Dependence of the mean nearest-neighbour distance of Ti5S8 (C2/m) on biaxial strain in the (001) plane, with a search for a set value

The question addressed here is at which biaxial strain in the (001) plane the mean nearest-neighbour distance of Ti5S8 (C2/m) equals 2.4268 Å to within 0.0003 Å. Calculations with r2SCAN in GPAW 26.7.0 are used to answer it. The available runs are restricted to the settings -1.2, 0, +1.2 and +2.4 %.

The search starts at +1.2 %, where the result is 2.4261 Å. It is known that stretching a crystal usually moves its atoms apart. With the present value too low, the appropriate next setting is +2.4 %, and it gives 2.4269 Å. This lies within the tolerance, and the search is complete after two runs. From interpolation between the runs, exactly 2.4268 Å corresponds to a setting of about +2.25 %.